The minimum direct gap of crystals that contain sulfur and the search for a prescribed value

It is asked which of 16 crystals that contain sulfur has a minimum direct gap of 0.387 eV, within 0.090 eV. The minimum direct gap is calculated with PBE in GPAW for one candidate at a time. The structures used here had previously been relaxed with PBEsol.

The candidates are listed below together with their mean atomic mass, which is already known.

| candidate | structure | mean atomic mass (u) |
|---|---|---|
| ZnS | P6_3mc | 48.72 |
| Na5InSe2S2 | P2_1 | 45.18 |
| Zn4Te3S | P-43m | 84.55 |
| MgZn2SeS2 | P3m1 | 49.69 |
| ZnCu2GeS4 | Pmn2_1 | 49.17 |
| Y3AgTeSeS3 | P-6 | 75.26 |
| Zn5SeS4 | Cm | 53.41 |
| NaBiSeS | R3m | 85.75 |
| Sb3AsS3 | R3m | 76.63 |
| Zr3TiS8 | Pmm2 | 48.17 |
| ZnSiS3 | Cc | 37.93 |
| Na2S | antifluorite | 26.01 |
| HgPb3Te3S | Pmm2 | 154.63 |
| Zn4Se3S | Cm | 66.31 |
| Zn4TeSe2S | P3m1 | 72.39 |
| Li5AgSO2 | P4/mmm | 22.96 |

The selection makes use of the observation, from earlier results for crystals that contain sulfur, that a higher mean atomic mass is mostly accompanied by a smaller minimum direct gap.

As the first candidate, MgZn2SeS2 is taken. Its minimum direct gap comes out as 1.850 eV. To lower the result, a crystal with a higher mean atomic mass is required, and NaBiSeS, with 85.75 u, is selected. It gives 1.477 eV. The value is too high. The next candidate is therefore HgPb3Te3S, whose mean atomic mass is higher, at 154.63 u, and for which 0.421 eV is obtained. This crystal is therefore the one that was sought, and the search ends.